**Tuning the minimum direct gap of In8TeSe6S (R3m) by biaxial strain in the (0001) plane**

For In8TeSe6S (R3m), the biaxial strain in the (0001) plane is sought at which the minimum direct gap equals 0.64 eV within 0.03 eV. All runs use PBEsol+D3(BJ) in SIESTA. All structures were first relaxed with PBE+D3(BJ). The data cover the settings -3, -2, -1 and 0 % and no others.

At 0 %, the starting point, the result is 0.28 eV. Too low a value at the very first setting, which lies at one end of the range, leaves settings on one side only. Of these, -2 % is tried next and gives 0.64 eV. With that, the result lies within the tolerance, and the search stops after two runs.